We want to find the biaxial strain in the (0001) plane at which AlN (wurtzite) has a strain normal to the plane of 0.753 %, give or take 0.090 %. To get there we run PBE+D4 calculations in CP2K. Keep in mind that runs are possible only at -1.5, -0.75, +0.75 and +1.5 %, and at no other setting.

Starting at +1.5 %, we get -0.889 %.

The result is too low. It helps to recall that a crystal that is stretched in a plane usually gets thinner across it. Following that, we try -0.75 %, which gives 0.414 %.

The linear estimate from the last two runs is about -1.34 %. We take -1.5 %, the nearest setting we have, which gives 0.814 %.

Close enough, so no further runs are needed.